The task is to identify, from 13 crystals that contain tin, a crystal whose band gap equals 1.596 eV within 0.060 eV. I proceed candidate by candidate, calculating the band gap with TASK in GPAW 26.7.0. Before these calculations, I relaxed the structures with a different method, rev-vdW-DF2.

For each candidate the mean atomic mass is already known. It is listed in the following table.

```
candidate           mean atomic mass (u)
Sn2S3 (Pnma)                        66.7
GeSnTeSe (Pmn2_1)                   99.5
Sn3Pb5TeSe7 (Pm)                   129.5
Sn2SbS2I3 (Cmc2_1)                 100.5
MgSnSe2 (P4mm)                      75.2
BaSnO2 (P4mm)                       72.0
Zn5Sn3TeSe7 (Pm)                    85.2
MgSnO2 (P4mm)                       43.8
SnPbO2 (P4mm)                       89.5
GeSnTeSe (Pm)                       99.5
Ge2Sn2TeSe3 (Pm)                    93.4
Ge2Sn2Se3S (Pm)                     81.5
MgSnS2 (P4mm)                       51.8
```

To choose among the candidates, I rely on a trend seen in earlier results for crystals that contain tin: where the mean atomic mass is higher, the band gap is mostly smaller.

I began with MgSnSe2, for which the band gap comes out as 1.046 eV. Too low. The next choice is therefore MgSnS2, with a lower mean atomic mass of 51.8 u. Its result is 1.564 eV. That matches the target of 1.596 eV, and the search among the crystals is complete.